Our task is to find, among 16 crystals that contain tin, a crystal whose formation energy is -2.279 eV/atom, within 0.100 eV/atom. Each candidate is calculated in turn with MACE-MPA-0, using MACE.

For each candidate, the table lists the volume per atom from earlier calculations.

```
candidate     structure  volume per atom (Å³)
SiSn2C              R3m                21.144
V3Cu3Sn2          P-6m2                15.175
CoCuSn2           P-3m1                17.997
Ti2Sn3O10          Cmmm                11.794
Ba2SrTi2SnO9       Cmmm                13.291
Ni3Sn3Bi             Cm                19.102
Si8SnC              R3m                19.791
HfTiSn2O8          P3m1                28.791
Nb15Sn            Pm-3m                18.361
YNbNi2Sn2           R3m                19.778
MgZn2SnO4          P3m1                13.771
AlAg6Sn            Pmm2                18.300
Si4Ge7Sn5          P3m1                25.986
Mg3SnO4              Cm                13.900
KBaNaSnO4           P-1                17.449
AlCuSn2O6          Pmm2                12.027
```

Among crystals that contain tin, a larger volume per atom has mostly gone together with a higher formation energy in earlier results, and this guides our choice.

First we calculate AlAg6Sn and find -0.031 eV/atom.

The value lies above the target. Moving to a smaller volume per atom, we calculate Ti2Sn3O10, whose volume per atom is 11.794 Å³, and get -2.342 eV/atom.

That is close enough to the target of -2.279 eV/atom, so this crystal is our answer.